**Reaching a wanted transverse strain in BN (zinc blende) by adjusting the strain along [110] under uniaxial stress**

For BN (zinc blende), we look for the strain along [110] under uniaxial stress that brings the transverse strain to 0.12 %, allowing a deviation of 0.03 %, and we do so by running PBE calculations in CP2K 2026.2. The only settings at which we can run the calculation are -2.4, -1.2, +1.2 and +2.4 %.

The search opens with a run at +1.2 %, which gives -0.12 %. We know that a crystal that is stretched in one direction usually shrinks across it. With the current value too low, this points us toward -2.4 %, and the run there gives 0.25 %. If we draw a straight line through the last two results, it meets the target at roughly -1.1 %. We therefore run at -1.2 %, the closest setting available, and obtain 0.12 %. Since this is within the tolerance of the target, the search ends at this point.